This section describes a search among 12 crystals that contain cadmium for a minimum direct gap of 1.35 eV (tolerance 0.07 eV). Candidates were calculated sequentially with r2SCAN+D3(BJ) in GPAW. All calculations used structures that had been relaxed beforehand with PBEsol.

The candidates and their known mean atomic mass are as follows.

```
candidate          mean atomic mass (u)
MgZnCdS3 (P3m1)                      50
ZnCdGe2O6 (R3)                       42
CdP2 (Pna2_1)                        58
Zn2Cd2SeS3 (P3m1)                    66
SrCd2As2 (P-3m1)                     92
MgZnCd2O4 (P3m1)                     47
MgCdSeS (R3m)                        62
CdSb2 (Pna2_1)                      119
ZnCd2SeS2 (I-4m2)                    72
Cd3SeS2 (I-4m2)                      80
ZnCd3S4 (P-4m2)                      66
Cd3Hg3Se5S (P3m1)                   114
```

Earlier results for crystals that contain cadmium show that those with a higher mean atomic mass mostly have a smaller minimum direct gap, and this trend was used to guide the choice of candidates. The calculation for MgCdSeS, the first candidate, gives 1.76 eV. As the result exceeds the target, we turned to ZnCd2SeS2, whose mean atomic mass is higher (72 u). The calculated value is 1.56 eV. A straight line through the last two results puts the target at a mean atomic mass of about 82 u. Of the remaining candidates, Cd3SeS2 comes closest (80 u), and it gives 1.33 eV. This is the crystal sought, identified after three runs.